We look for the biaxial strain in the (001) plane at which Mg3Zn2Cd3O8 (Pmm2) has a strain normal to the plane of 2.777 %, within 0.200 %, using r2SCAN in VASP. The set of possible settings is limited to -3, -1.5, +1.5 and +3 %.

We start at +3 % and obtain −2.168 %.

Because a crystal that is stretched in a plane usually gets thinner across it, a value that is too low calls for +1.5 % next. This run gives −1.133 %.

A straight line through the two latest results hits the target at about −4.2 %. The closest setting is −3 %, with a result of 2.692 %.

This result is close enough to 2.777 %, so we stop here.